Goal: find among 11 crystals that contain calcium one with a bulk modulus of 35.39 GPa within 3.00 GPa. Candidates are calculated one after another using PET-OMAD-S in UPET.

The mean nearest-neighbour distance of each candidate is known from earlier calculations. The table below lists them.

| candidate | structure | mean nearest-neighbour distance (Å) |
|---|---|---|
| CaLi4LaGe4 | C2/m | 2.660 |
| Ca2AuN | Cmcm | 2.488 |
| CaF2 | Pnnm | 2.241 |
| CaLaAg4Ge4 | C2/m | 2.666 |
| Ca2ZnP2 | I4/mmm | 2.451 |
| Ca2GaSb | Amm2 | 2.959 |
| CaMg2N2 | P-3m1 | 2.211 |
| Sr3CaTe4 | Pm-3m | 3.266 |
| BaCaS2 | P4/mmm | 3.025 |
| Ca4Sb2O | I4/mmm | 2.656 |
| CaCu2Pt3 | Cmmm | 2.624 |

Among crystals that contain calcium, a larger mean nearest-neighbour distance mostly goes with a lower bulk modulus. This is known from earlier results. The search uses it to pick candidates.

Starting candidate: CaLaAg4Ge4, with 78.96 GPa. That is too high. Next comes a crystal with a larger mean nearest-neighbour distance: BaCaS2, at 3.025 Å. It gives 50.96 GPa. By a straight line through the last two points, the target lies at a mean nearest-neighbour distance of about 3.225 Å. The next pick is Sr3CaTe4 (3.266 Å), which gives 34.51 GPa. This is the crystal the search was for. The search ends.